Using PBEsol in VASP, we search for the biaxial strain in the (0001) plane that gives GaCuO2 (R3m) a Fermi velocity of 1.92 ×10⁵ m/s, within 0.02 ×10⁵ m/s. The settings available for the runs were -3, -1.5, 0, +1.5 and +3 %, and no others.

We start at -3 %, which gives 1.37 ×10⁵ m/s. With the first run at an extreme setting and its value too low, every remaining setting lies on one side of it. Of these, we take 0 % next, and it gives 1.79 ×10⁵ m/s.

From the last two runs, a linear estimate gives about +0.9 %. We take the nearest available setting, +1.5 %, and obtain 1.91 ×10⁵ m/s. That is close enough to the target of 1.92 ×10⁵ m/s, and the search stops after three runs.